# Screening of crystals of three elements for minimum direct gap

Among 12 crystals of three elements, a crystal is sought whose minimum direct gap equals 0.425 eV, within 0.090 eV. Each candidate is calculated in turn with WC in GPAW. Before these calculations, all structures had been relaxed using r2SCAN.

Known values of the mean atomic mass for all candidates appear in the table below.

```
candidate	structure	mean atomic mass (u)
ZnHgS2	Cm	82.52
TiSiC2	P3m1	24.99
TiSnO4	Cmmm	38.43
WTeO6	Cmmm	50.93
MgGeP2	I-42d	39.72
LiSi2N3	Cmc2_1	17.52
BaMg2P2	I4/mmm	49.58
CuBiF4	R-3m	58.09
KTaO3	cubic perovskite	53.61
In4SiO8	C2/m	47.34
Rb2PtI6	Fm-3m	125.27
Ti3GeO8	Pmmm	28.69
```

For crystals of three elements, earlier results indicate that the minimum direct gap is mostly smaller where the mean atomic mass is higher. This trend guides the choice.

First in line is TiSiC2. Its calculated minimum direct gap is 1.267 eV.

Since the result exceeds the target, the next candidate is MgGeP2, with a higher mean atomic mass of 39.72 u. Its result is 1.334 eV.

Against expectation from the mean atomic mass, the value for MgGeP2 lies further from the target. Other factors evidently play a part, and the search continues. Because the last result is too high, CuBiF4 is chosen next for its higher mean atomic mass, 58.09 u. It yields 0.833 eV.

From a straight line through the two latest points, a mean atomic mass of about 73.05 u is expected to meet the target. Next comes ZnHgS2, whose mean atomic mass of 82.52 u is the closest available, with a result of 0.428 eV.

In total four runs were needed to find the crystal that was looked for.